# A target shear modulus among crystals that contain tin

Target: a shear modulus of 69 GPa, give or take 5 GPa. Candidates: 16 crystals that contain tin. Method: PBEsol in VASP 6.6.1, one crystal per run. From earlier calculations, the mean nearest-neighbour distance of each candidate is already known:

```
candidate            mean nearest-neighbour distance (Å)
Sn3Te2Se (P-3m1)                                  3.0653
Zn2SnO4 (spinel)                                  2.0178
MgSnSeC (R3m)                                     2.2488
PdPtSn2 (P-3m1)                                   2.7275
Fe3Sn (Cu3Au type)                                2.6460
SiSn (P6_3mc)                                     2.5918
YTiSn (P4/nmm)                                    2.9409
Nb4Co4Sn3Pb (P-43m)                               2.5512
ZnGeSn2O6 (R3)                                    2.0712
SnSiO4 (Pnc2)                                     1.7932
SrTi2SnO6 (P4/mmm)                                2.1088
Zn3Sn (Cu3Au type)                                2.9100
HfSi2SnO8 (Cmmm)                                  1.8424
LiNi2Sn (Heusler)                                 2.5629
SnSiO4 (P-42_1m)                                  1.8351
SnO2 (P4_2/mnm)                                   2.0673
```

In earlier results for crystals that contain tin, mean nearest-neighbour distance and shear modulus mostly move in opposite directions: a larger mean nearest-neighbour distance, a lower shear modulus. That tells us where to look.

We start with Nb4Co4Sn3Pb, which gives 80 GPa. Too high, so we go to a larger mean nearest-neighbour distance: Fe3Sn (2.6460 Å), which gives 69 GPa. That matches the target of 69 GPa, so this crystal is the one, found after two runs.